Finding a crystal with a set in-plane Young's modulus among sheets that contain gallium

The task is to pick out, from 8 sheets that contain gallium, a crystal whose in-plane Young's modulus is 55.93 N/m within 0.40 N/m. Candidates are run one after another with PET-OMAD-S in UPET.

Table of mean nearest-neighbour distances for the candidates, taken from earlier calculations:

| candidate | mean nearest-neighbour distance (Å) |
|---|---|
| GaInTe2 | 2.68 |
| Ga6Te2Se3S | 2.44 |
| GaInS2 | 2.43 |
| GaInSe2 | 2.55 |
| Ga6Te2SeS3 | 2.44 |
| Ga4Te2SeS | 2.46 |
| Ga2SeS | 2.40 |
| Ga3In3TeSe2S3 | 2.51 |

Earlier results for sheets that contain gallium show that those with a larger mean nearest-neighbour distance mostly have a lower in-plane Young's modulus. Used this to choose the next candidate.

First candidate: GaInS2, in-plane Young's modulus 62.21 N/m.

Too high, so next a crystal with a larger mean nearest-neighbour distance: Ga4Te2SeS (mean nearest-neighbour distance 2.46 Å), which gives 59.74 N/m.

A straight line through the last two results puts the target at a mean nearest-neighbour distance of about 2.51 Å. Nearest of those left is Ga3In3TeSe2S3, at 2.51 Å, and it gives 55.92 N/m.

Match found: this is the crystal that was looked for. Search closed.